**Selecting one of the films that contain iron by its net spin moment per atom**

We search 14 films that contain iron for a net spin moment per atom of 2.42 μB within 0.06 μB. The net spin moment per atom of each candidate is calculated separately with LDA in SIESTA 5.4.2. All crystal structures had previously been relaxed using PBEsol.

Previous calculations give the density of states near the Fermi level of all candidates. They are shown in the following table.

```json
[
  {"candidate": "Fe2CoNi(110)", "crystal structure": "Pmmm", "film": "6.1 Å", "DOS within 0.2 eV of the Fermi level (states/eV per atom)": 1.187},
  {"candidate": "MnFe2Ni3(001)", "crystal structure": "P2/m", "film": "18.2 Å", "DOS within 0.2 eV of the Fermi level (states/eV per atom)": 1.164},
  {"candidate": "TiFe2Sn(110)", "crystal structure": "Heusler", "film": "6.3 Å", "DOS within 0.2 eV of the Fermi level (states/eV per atom)": 1.102},
  {"candidate": "Fe2O3(0001)", "crystal structure": "R-3c", "film": "6.6 Å", "DOS within 0.2 eV of the Fermi level (states/eV per atom)": 0.845},
  {"candidate": "Fe2PdPt(110)", "crystal structure": "Pmmm", "film": "4.3 Å", "DOS within 0.2 eV of the Fermi level (states/eV per atom)": 0.924},
  {"candidate": "Fe3Sn(110)", "crystal structure": "Fm-3m", "film": "6.3 Å", "DOS within 0.2 eV of the Fermi level (states/eV per atom)": 1.042},
  {"candidate": "Fe3Te4S2(010)", "crystal structure": "–", "film": "9 Å, S at the surface", "DOS within 0.2 eV of the Fermi level (states/eV per atom)": 0.687},
  {"candidate": "FeCoNi(11-20)", "crystal structure": "P3m1", "film": "4.9 Å", "DOS within 0.2 eV of the Fermi level (states/eV per atom)": 1.315},
  {"candidate": "AlFe(110)", "crystal structure": "CsCl type", "film": "10.3 Å", "DOS within 0.2 eV of the Fermi level (states/eV per atom)": 1.002},
  {"candidate": "Fe2Ni(110)", "crystal structure": "Cmme", "film": "5.8 Å", "DOS within 0.2 eV of the Fermi level (states/eV per atom)": 1.216},
  {"candidate": "CaMnFeAs2(100)", "crystal structure": "I-4m2", "film": "3.8 Å", "DOS within 0.2 eV of the Fermi level (states/eV per atom)": 0.744},
  {"candidate": "FeCoNi2(110)", "crystal structure": "Pmmm", "film": "8.0 Å", "DOS within 0.2 eV of the Fermi level (states/eV per atom)": 0.970},
  {"candidate": "Fe2Co(100)", "crystal structure": "Fmmm", "film": "4.2 Å", "DOS within 0.2 eV of the Fermi level (states/eV per atom)": 1.532},
  {"candidate": "ZnCrFeCo(110)", "crystal structure": "F-43m", "film": "4.1 Å", "DOS within 0.2 eV of the Fermi level (states/eV per atom)": 1.289}
]
```

For films that contain iron, earlier results link the density of states near the Fermi level to the net spin moment per atom. Those with a higher density of states near the Fermi level mostly have a larger net spin moment per atom. The search makes use of this trend. For FeCoNi2(110), the first candidate, the net spin moment per atom is 1.40 μB. This result is too low, so the next candidate should have a higher density of states near the Fermi level. It is FeCoNi(11-20), with a density of states near the Fermi level of 1.315 states/eV per atom, and gives 1.68 μB. Since the value is too low, Fe2Co(100) is taken next for its higher density of states near the Fermi level of 1.532 states/eV per atom. The result is 2.41 μB. The crystal therefore meets the target. No further candidates were examined.